The aim is the biaxial strain in the (0001) plane that brings the mean nearest-neighbour distance of SiGe9 (R3m) to 2.449 Å, within 0.001 Å. Calculations with PET-OMAD-S in UPET 0.3.1 answer this. Computations were restricted to -1.2, 0, +1.2 and +2.4 %.

A first run at 0 % gives 2.436 Å. As stretching a crystal usually moves its atoms apart and the result so far is too low, the search moves to +2.4 %, giving 2.448 Å. This is within tolerance of the target, and the search ends.